### Finding the pressure at which CaHfO3 (cubic perovskite) has the wanted density

The question for CaHfO3 (cubic perovskite) is at which pressure its density reaches 6.472 g/cm³, within 0.010 g/cm³. We answer it with PBE calculations in GPAW. We can run the calculation at 0, 2, 4, 6 and 8 GPa, but not at settings between these values.

The search begins at 0 GPa, with a result of 6.327 g/cm³. Our current value was too low. Physics helps here: pressure raises the density. That fixes the side of the next setting, 4 GPa, and the run there gave 6.474 g/cm³. The value is within the tolerance, and we stopped the search at this point, after two runs in total.